For WSi2 (I4/mmm), the task is to locate the pressure that gives a longitudinal speed of sound of 7.347 km/s, with a tolerance of 0.030 km/s. The runs are done with PBEsol in VASP 6.6.1. We cannot choose the setting freely, because runs are possible only at 0, 2.5, 5 and 10 GPa.

The first run, at 0 GPa, gives 7.091 km/s. Since the first run, made at the end of the range, gave a value that was too low, every setting that could raise it lies on the same side. We take 2.5 GPa next and find 7.182 km/s. A straight line through the last two runs reaches the target at about 7.0 GPa. The nearest setting available is 5 GPa, which gives 7.269 km/s. That step was not large enough, although the direction was correct. At 10 GPa, further along, the result is 7.432 km/s. The settings 5 GPa and 10 GPa are neighbours in the available range, and the target of 7.347 km/s lies between their results, yet neither result falls within the tolerance. The closer of the two is 5 GPa, with 7.269 km/s. A straight line between the two results reaches the target at about 7.4 GPa.